For RuO4 (C2/c), the pressure is sought that gives a lattice parameter c of 8.034 Å, with a tolerance of 0.020 Å. All runs use r2SCAN+D3(BJ) in VASP. The available settings are limited to 0, 2, 4 and 6 GPa, and each run uses one of these.

Run 1, at 0 GPa, gives 8.271 Å. The current result is too high. It is known that pressure usually shortens the lattice parameters, so the search moves to 2 GPa, where the value is 8.036 Å. With this result inside the tolerance, the search is concluded.